# Finding the pressure at which ZnO (zinc blende) reaches a target bulk modulus

We want a bulk modulus of 199.6 GPa for ZnO (zinc blende), within 3.0 GPa. The setting to change is the pressure. All runs are PBEsol calculations in Quantum ESPRESSO. We can only run the calculation at 0, 3, 6, 9 and 12 GPa. No other settings are available.

We start at 0 GPa. The result is 146.9 GPa. We started at an extreme setting. The value there is too low. This leaves settings on one side only. Next comes 6 GPa, with a result of 173.2 GPa. By a straight line through the last two runs, the target lies near 12.0 GPa. The nearest setting is 12 GPa. It yields 198.7 GPa. It is within the tolerance. So three runs were enough to reach the target.

All runs described above are listed here in order.

| pressure (GPa) | bulk modulus (GPa) |
|---|---|
| 0 | 146.9 |
| 6 | 173.2 |
| 12 | 198.7 |